The task is to find the biaxial strain in the (10-10) plane that brings the density of AlGaCu2O4 (P-3m1) to 5.653 g/cm³, within 0.008 g/cm³. Each run is a calculation with SevenNet-l3i5 in SevenNet. The choice of setting is limited. A run can be made at -2.4, -1.6, -0.8 and 0 % only.

We begin at -0.8 %. The result is 5.600 g/cm³. So far the result is too low. It is known that stretching a crystal usually lowers its density. The search therefore moves to -1.6 %. The value there is 5.654 g/cm³. The result is close enough to 5.653 g/cm³. The search is complete after two runs.